We want to find the strain along [110] under uniaxial stress at which Ti2AlGa (P4/mmm) has a density of 4.995 g/cm³, to within 0.004 g/cm³. The calculations use MACE-MPA-0 in MACE 0.3.16. In this set of calculations, runs are possible at 0, +1.5, +3 and +4.5 % and nowhere in between.

A first run at 0 % comes out at 5.022 g/cm³.

So far the result is too high. We know that stretching a crystal usually lowers its density. That points us to +1.5 %, and this run gives 4.997 g/cm³.

This is within the tolerance, and no further runs are needed.